## Y2ScNbO7 (Cm): biaxial strain in the (010) plane required for a given in-plane stress

For Y2ScNbO7 (Cm), which biaxial strain in the (010) plane gives an in-plane stress of 3.6 GPa within 0.4 GPa? Calculations with PBE in VASP decide. Restriction: the setting is limited to -2.4, -1.2, +1.2 and +2.4 %.

Starting at +1.2 %: 1.9 GPa. The value so far is too low. Since more stretching needs more tensile stress, the next setting is +2.4 %, on the side this indicates. It gives 3.8 GPa. That meets the target of 3.6 GPa within the tolerance, so no further run is needed. Interpolation between the runs places exactly 3.6 GPa at about +2.27 %.